## PbTiO3 (I4/m): locating the biaxial strain in the (001) plane that yields a chosen volume per atom

Target for this series: a volume per atom of 15.247 Å³ for PbTiO3 (I4/m), within 0.040 Å³, by adjusting the biaxial strain in the (001) plane. Calculations are done with r2SCAN in VASP. Calculations could be carried out only at the following settings: 0, +1.2, +2.4 and +3.6 %.

The first run, at 0 %, gave 14.732 Å³.
Given that stretching a crystal usually gives it more volume, a value that is too low indicates on which side the next setting should lie. Accordingly, +2.4 % was chosen and gave 15.265 Å³.
This result falls within the accepted tolerance around the target of 15.247 Å³. No further setting was tested.